I search for the strain along [0001] under uniaxial stress at which the uniaxial stress of CoPd (WC type) comes to -2.47 GPa, accepting a deviation of 0.50 GPa. Each run is a PBEsol calculation in VASP. For the calculations, I am limited to -1.5, -0.75, +0.75 and +1.5 %.

Starting at +1.5 %, I get 4.43 GPa. With the value too high, I use the fact that more stretching needs more tensile stress and pick -0.75 % next. This gives -2.38 GPa. This is within the tolerance, so the search ends here after two runs.